Among 9 crystals that contain ruthenium, one with a formation energy of -0.179 eV/atom, within 0.020 eV/atom, is sought. Candidates are calculated one at a time with r2SCAN in VASP.

Known values of mean atomic mass for the candidates:

```
candidate,structure,mean atomic mass (u)
Al4CuRu,Cmmm,45.42
Hf3Ru2,P6_3/m,147.52
Al4CuRu,P4/mmm,45.42
PdRuSi2,Pmn2_1,65.91
RuWN,I-4m2,99.64
RuP2,Pnnm,54.34
Ta2RuN3,P-6,84.17
Ta5RuW4,P4/mmm,174.12
Ru2W3Si10,C2/m,68.97
```

For crystals that contain ruthenium, earlier results link a higher mean atomic mass to a higher formation energy in most cases, which guides the choice of candidate. The first candidate is Ta2RuN3, with a formation energy of -0.539 eV/atom. That is too low, so a crystal with a higher mean atomic mass comes next: Hf3Ru2, with 147.52 u. It gives -0.256 eV/atom. The last two results, joined by a straight line, suggest a mean atomic mass of about 164.76 u. Among the rest, Ta5RuW4 (174.12 u) is nearest. It gives -0.191 eV/atom. This crystal is the one looked for, found after three runs.